At which strain along [1-100] under uniaxial stress does the volume per atom of PdBi (NiAs type) come to 22.151 Å³, within 0.004 Å³? This was determined from PBEsol calculations in VASP. Within this study, runs can be made at 0, +0.8, +1.6 and +2.4 % and at no other setting.

Starting from 0 %, we obtain 22.098 Å³. At this stage the result was too low. It is known that stretching a crystal usually gives it more volume, so +1.6 % was chosen next, giving 22.154 Å³. The result agrees with the target of 22.151 Å³ within the tolerance, so the search stopped here. Between the runs, interpolation places 22.151 Å³ at about +1.514 %.